The aim is to identify which of 12 crystals of three elements has an estimated Vickers hardness of 12.05 GPa, to within 0.60 GPa. The estimated Vickers hardness is calculated with PET-MAD-S 1.6 in UPET, one candidate at a time. Values of the volume per atom, obtained in earlier calculations, are available for all candidates and are given below.

| candidate | structure | volume per atom (Å³) |
|---|---|---|
| GeSn2C | P-4m2 | 21.8 |
| GaAlSb2 | P-4m2 | 29.2 |
| AlGa4N5 | I-4 | 11.2 |
| In2AsP | Pca2_1 | 24.9 |
| GaIn2As3 | I-4m2 | 26.5 |
| Al5GaN6 | P31m | 10.6 |
| GaIn2N3 | P3m1 | 14.2 |
| Al4GaN5 | I-4 | 10.6 |
| Al5InAs6 | Pmm2 | 23.7 |
| Ga7As3P4 | R3 | 21.3 |
| GaB2P3 | Imm2 | 14.1 |
| B8PN7 | Cm | 6.5 |

Earlier results for crystals of three elements show that those with a larger volume per atom mostly have a lower estimated Vickers hardness. This tendency guides the choice of candidates here.

Starting with GaAlSb2, the calculated estimated Vickers hardness is 4.06 GPa.

Since the result falls short of the target, the next candidate is chosen with a smaller volume per atom. This is Al5InAs6, with a volume per atom of 23.7 Å³, and its calculation yields 5.59 GPa.

To raise the result, a candidate with a smaller volume per atom is selected, namely Ga7As3P4 (21.3 Å³). It yields 6.79 GPa.

This value is too low, so a crystal with a smaller volume per atom is considered next: GaIn2N3, whose volume per atom is 14.2 Å³. It gives 9.79 GPa.

The result is below the target, which points to a crystal with a smaller volume per atom. For GaB2P3, with a volume per atom of 14.1 Å³, the value obtained is 15.36 GPa.

The search ends here without success. On the basis of the results so far and the rule that directed the search, the wanted crystal would have a volume per atom between 14.1 Å³ and 14.2 Å³. Among the candidates not yet tried, none lies in this interval. The closest value reached was GaIn2N3's, 9.79 GPa.